This section describes a search for the pressure that brings the volume per atom of CoNiMo4 (R-3m) to 15.05 Å³, with a tolerance of 0.03 Å³. All runs use PBE in VASP. The available settings are limited to 0, 1.5, 3 and 6 GPa, and no runs are possible at other values.

The initial setting is 0 GPa, for which the calculation gives 15.57 Å³. The next setting is 1.5 GPa, since the value so far is too high and pressure lowers the volume per atom. The run with 1.5 GPa returns 15.43 Å³. A straight line through the last two runs reaches the target at about 5.6 GPa. The nearest available setting, 6 GPa, is used next and gives 15.04 Å³. This is within the tolerance around the target of 15.05 Å³, and the search is ended after three runs.